The task is to find the biaxial strain in the (111) plane at which ZnSe (zinc blende) has a band gap of 1.948 eV, within 0.020 eV. For this, calculations are made with GLLB-SC in GPAW. For the relaxation of the crystal structures, which was done before these calculations, PBE had been used. Runs are restricted to a fixed set of settings, namely -1, 0, +1 and +2 %.

To begin with, a calculation is made at -1 %. It gives 2.114 eV. The first run was made at an end of the range, and the value obtained was too high. Only the settings on one side therefore remain, so 0 % is tried next. It gives 2.092 eV. The target has not yet been reached, although the last step went the right way. A run further on, at +2 %, gives 1.805 eV. From the last two runs, a straight line gives about +1.0 % for the target. The closest available setting, +1 %, is chosen, and 1.941 eV is found. The result is close enough to the target, 1.948 eV, and no further runs are needed. In total, four runs were made.

The runs are collected in the following table in the order in which they were carried out.

```
strain (%),band gap (eV)
-1,2.114
0,2.092
2,1.805
1,1.941
```